This search finds the pressure that brings the lattice parameter a of Sc2AlGaO6 (R3) to 5.1486 Å, with a tolerance of 0.0030 Å. All runs were done with SevenNet-l3i5 in SevenNet. For this question, the choice is limited to 0, 2.5, 5, 7.5 and 10 GPa, since those are the only settings at which runs are possible.

Run 1 is at 10 GPa and yields 5.1020 Å. At this point the result is too low. It is known that pressure usually shortens the lattice parameters. Following that, the next run uses 7.5 GPa, and the value there is 5.1160 Å. From a linear estimate through the last two points, the target should be reached at roughly 1.7 GPa. Running at the nearest setting, 2.5 GPa, gives 5.1476 Å. That meets the target within the tolerance, which ends the search after three runs.